# Picking one of the crystals of space group P4_32_12 by its band gap

We want to find, among 10 crystals of space group P4_32_12, one whose band gap is 6.4 eV to within 0.2 eV. Each candidate is calculated in turn with PBE in VASP. Below is the mean nearest-neighbour distance of every candidate as obtained in earlier calculations.

| candidate | mean nearest-neighbour distance (Å) |
|---|---|
| TeSe2 | 2.6227 |
| CO2 | 1.3797 |
| TeS2 | 2.4146 |
| GeO2 | 1.7652 |
| Ge | 2.5183 |
| TeO2 | 1.9123 |
| Sn | 2.9152 |
| Si | 2.3770 |
| SiO2 | 1.6249 |
| C | 1.5728 |

To pick candidates, we rely on what earlier results for crystals of space group P4_32_12 show: those with a larger mean nearest-neighbour distance mostly have a smaller band gap.

For TeSe2, the first candidate, the calculation yields 0.5 eV.

Below target. The next choice is C, with a smaller mean nearest-neighbour distance of 1.5728 Å. Its result is 5.0 eV.

Below target. A candidate with a smaller mean nearest-neighbour distance is taken: CO2, mean nearest-neighbour distance = 1.3797 Å, giving 6.5 eV.

That matches the target of 6.4 eV closely enough, and this crystal is the one the search was after.